This workflow searches 11 crystals of space group C2/m for a volume per atom of 31.52 Å³, accepting results within 0.60 Å³. Each candidate is calculated in turn with vdW-DF-cx in SIESTA 5.4.2.

Below, the candidates are listed together with their mean atomic mass, which is known beforehand.

| candidate | mean atomic mass (u) |
|---|---|
| NbSbCl8 | 50 |
| NbPt2Te6 | 139 |
| Hg2Pb3Te5 | 166 |
| MnCl2 | 42 |
| NbPt2S6 | 75 |
| Zr2Hf5N7 | 84 |
| Al3Ni2Cu3 | 49 |
| InBiO3 | 74 |
| Hf3SnSe8 | 107 |
| Hf3NbSe8 | 105 |
| NbPt2Se6 | 106 |

The choice of candidate is guided by earlier results for crystals of space group C2/m: in these, the mean atomic mass and volume per atom mostly rise together, so a higher mean atomic mass points to a larger volume per atom. The first candidate is NbPt2Se6, with a calculated volume per atom of 21.80 Å³. The result lies below the target. We therefore move to a higher mean atomic mass and try Hg2Pb3Te5 (166 u), which gives 31.47 Å³. This is the crystal the search was looking for, so it ends here.